At which shear strain between [11-20] and [0001] does Li2AlGaGe2 (R3m) have a band gap of 0.441 eV? Tolerance 0.010 eV. Runs use mBJ in VASP 6.6.1. Crystal structures: relaxed with PBE first. The values here were calculated on those. The available settings are 0, +1.8, +3.6 and +5.4 %. Nothing in between can be run.

At 0 % the value is 0.491 eV. The first run used the setting at one end of the range. Its value was too high. Only settings on one side are left, so +1.8 % is next. It gives 0.441 eV. That is within the tolerance. We stop here.